Sought: which of 11 crystals of three elements has a maximum zone-centre phonon frequency without LO shift of 577.70 cm⁻¹, within 20.00 cm⁻¹. The maximum zone-centre phonon frequency without LO shift is calculated with LDA in VASP, one candidate at a time.

Earlier calculations give the following values of volume per atom for the candidates.

<table>
<tr><th>candidate</th><th>volume per atom (Å³)</th></tr>
<tr><td>KHF2 (I4/mcm)</td><td>12.134</td></tr>
<tr><td>YTaO4 (I-4m2)</td><td>14.309</td></tr>
<tr><td>KNbO3 (P4mm)</td><td>12.441</td></tr>
<tr><td>MgZnO2 (P4/mmm)</td><td>9.236</td></tr>
<tr><td>RhIr3O8 (Cmmm)</td><td>10.327</td></tr>
<tr><td>FeNiS4 (P2/m)</td><td>13.453</td></tr>
<tr><td>Rb2PdTe2 (Immm)</td><td>32.672</td></tr>
<tr><td>Hf5SiN8 (I-4)</td><td>12.329</td></tr>
<tr><td>LiAgS (Cmcm)</td><td>17.074</td></tr>
<tr><td>CdPbTe2 (P3m1)</td><td>38.217</td></tr>
<tr><td>Mg4HgO5 (Immm)</td><td>10.181</td></tr>
</table>

Among crystals of three elements, a larger volume per atom has mostly gone with a lower maximum zone-centre phonon frequency without LO shift in earlier results. The choice is guided by this. The first candidate is LiAgS, with a maximum zone-centre phonon frequency without LO shift of 419.50 cm⁻¹. The value lies below the target. A smaller volume per atom is therefore sought, and FeNiS4, at 13.453 Å³, gives 433.04 cm⁻¹. The result is too low, so a crystal with a smaller volume per atom is taken next: Mg4HgO5, with 10.181 Å³. It gives 612.92 cm⁻¹. From a straight line through the two latest results, a volume per atom of about 10.822 Å³ is expected to meet the target. RhIr3O8, with 10.327 Å³, is nearest among the remaining ones. Result: 792.28 cm⁻¹. Contrary to the rule of thumb, the value for RhIr3O8 lies further from the target. Evidently more than the volume per atom matters. The search proceeds. Since the last value exceeds the target, a candidate with a larger volume per atom is chosen. KNbO3 (12.441 Å³) gives 568.90 cm⁻¹. This crystal is the one sought, and the search ends.